## Locating a crystal of specified minimum direct gap among crystals that contain oxygen

This entry seeks a crystal with a minimum direct gap of 4.21 eV, within 0.20 eV, among 13 crystals that contain oxygen. Each candidate is calculated in turn with HSE06@PBE, using GPAW 26.7.0. The calculations start from structures relaxed beforehand with PBEsol.

The known mean atomic masses of the candidates are as follows.

```
candidate	structure	mean atomic mass (u)
Al2GaBiO6	Pm	43
BeO	P4_2/mnm	13
Nb2GeO6	R3	39
Na2WO4	spinel	42
WGe2O5	C2/m	51
Sn2Bi2O7	Fd-3m	70
Ca2MgAs2H4O10	P-1	22
Ag2WO4	spinel	66
LiAlO2	R-3m	16
Mg2HgO3	P-3m1	50
ZrSi2GeO8	Imm2	29
KClO4	I4_1/a	23
ZnAl4CdO8	F-43m	30
```

The choice is guided by earlier results for crystals that contain oxygen, in which a higher mean atomic mass is mostly accompanied by a smaller minimum direct gap.

The search begins with ZrSi2GeO8, which gives 4.55 eV.

The result exceeds the target. The next candidate is therefore ZnAl4CdO8, whose mean atomic mass is higher at 30 u, and it yields 4.95 eV.

Against expectation, the result for ZnAl4CdO8 is further off, and the mean atomic mass alone cannot be relied upon. With the result above the target, Na2WO4 follows, having a mean atomic mass of 42 u, which is higher. Its result is 6.66 eV.

With Na2WO4, the search moves away from the target despite the rule of thumb, indicating that more than the mean atomic mass matters. With the result above the target, Ag2WO4 follows, having a mean atomic mass of 66 u, which is higher. Its result is 3.23 eV.

The value lies below the target, so WGe2O5, whose mean atomic mass of 51 u is lower, is calculated next, giving 4.08 eV.

With the target of 4.21 eV met within the tolerance, the search ends here, after five runs, with this crystal.